In this example we search for a value of the biaxial strain in the (001) plane. At that value, the density of MgCd2Se2S (Imm2) should be 4.468 g/cm³, give or take 0.006 g/cm³. We use PBE in VASP for every run. Keep in mind that only a few settings are available. They are -3.6, -2.4, -1.2 and 0 %.

The first run is at 0 %. It gives 4.431 g/cm³. The current value is too low. Here the physics helps, since stretching a crystal usually lowers its density. The next setting is therefore −1.2 %. It gives 4.465 g/cm³. We have hit the target within the tolerance. The search is over.